Which of these 12 crystals of space group Cm has a band gap of 4.847 eV, within 0.200 eV? To answer that, the candidates were calculated one at a time with GLLB-SC in GPAW. Before these calculations, the structures were relaxed with r2SCAN, which is a different method from the one used for the values here.

What we did know from the start is the mean atomic mass of each crystal:

```json
[
  {"candidate": "Ta2O5", "mean atomic mass (u)": 63.1},
  {"candidate": "Ge2SnS3", "mean atomic mass (u)": 60.0},
  {"candidate": "Zn2CdHgTe4", "mean atomic mass (u)": 119.3},
  {"candidate": "In2AsP", "mean atomic mass (u)": 83.9},
  {"candidate": "ZrTi2GeO8", "mean atomic mass (u)": 32.3},
  {"candidate": "Ta3NbO10", "mean atomic mass (u)": 56.8},
  {"candidate": "Ge2SnTe3", "mean atomic mass (u)": 107.8},
  {"candidate": "Zn2SeS", "mean atomic mass (u)": 60.4},
  {"candidate": "AlGa2P3", "mean atomic mass (u)": 43.2},
  {"candidate": "Ge2SnSe3", "mean atomic mass (u)": 83.5},
  {"candidate": "Cd5HgS6", "mean atomic mass (u)": 79.6},
  {"candidate": "YScIn2N4", "mean atomic mass (u)": 52.4}
]
```

For crystals of space group Cm, earlier results suggest a trend: the mean atomic mass and the band gap tend to move in opposite directions, so those with a higher mean atomic mass mostly have a smaller band gap. This guides which one to pick.

Starting with Ge2SnS3, the calculated band gap is 0.508 eV. Too low, so the next choice is a crystal whose mean atomic mass is lower. That is ZrTi2GeO8, at 32.3 u, and it comes out at 4.729 eV. This crystal is the answer, since its result is within the tolerance of the target.